At which share of Mg replaced by Zn does the mean nearest-neighbour distance of Mg2Si (antifluorite) reach 2.709 Å, within 0.009 Å? I answer this question with BEEF-vdW calculations in VASP. The settings at which I am able to carry out runs are 0, 25, 50, 87.5 and 100 %.

My first run is at 50 %. The result is 2.652 Å.

That is too low, and a single run does not tell me which way to go, so I make a second run at 25 %. It gives 2.711 Å.

With this I have reached 2.709 Å within the tolerance, after two runs in all.